The runs below search for the biaxial strain in its plane that gives Mg2SnBr6 (single layer) a film height of 3.36 Å, allowing 0.01 Å either way. They were done with PET-OMat-S in UPET. The settings covered by the runs are -1.6, -0.8, 0, +0.8 and +1.6 %. No other settings can be checked with this data.

At 0 %, the first calculation gives 3.28 Å. Too low so far. A second point is needed to find the direction, and the run at +1.6 % gives 3.19 Å.

From a straight line through the last two points, the target lies at about -1.42 %. The run at -1.6 %, which is closest to that, gives 3.36 Å. That lies close enough to the target of 3.36 Å, so no further runs are needed.